**Which of the crystals of the Cu3Au type has the wanted linear thermal expansion coefficient at 300 K?**

Which of 13 crystals of the Cu3Au type has a linear thermal expansion coefficient at 300 K of 25 ×10⁻⁶/K, within 1 ×10⁻⁶/K? The linear thermal expansion coefficient at 300 K is calculated with PET-OMAD-S in UPET 0.3.1, one candidate at a time.

The table below lists the Debye temperature of every candidate, taken from earlier calculations.

| candidate | elastic Debye temperature (K) |
|---|---|
| Ag3Pd | 255.5 |
| Mn3Fe | 571.0 |
| HfZn3 | 299.2 |
| RhIr3 | 470.1 |
| LaTl3 | 143.0 |
| Cu3Sn | 269.3 |
| LiGa3 | 228.6 |
| ScPt3 | 317.1 |
| VRh3 | 528.6 |
| InPt3 | 243.9 |
| PdIr3 | 392.9 |
| TiZn3 | 359.4 |
| AuPd3 | 228.7 |

To pick the next candidate, we use a trend seen in earlier results for crystals of the Cu3Au type: a higher Debye temperature mostly comes with a smaller linear thermal expansion coefficient at 300 K.

The first candidate is VRh3, with a linear thermal expansion coefficient at 300 K of 9 ×10⁻⁶/K. Since the result is too low, we pick a crystal with a lower Debye temperature, namely HfZn3 (299.2 K), and get 9 ×10⁻⁶/K. That is too low, so the next candidate should have a lower Debye temperature: LaTl3, with 143.0 K. It gives 25 ×10⁻⁶/K. Since the result lies within the tolerance, the search is over and this crystal is the one sought.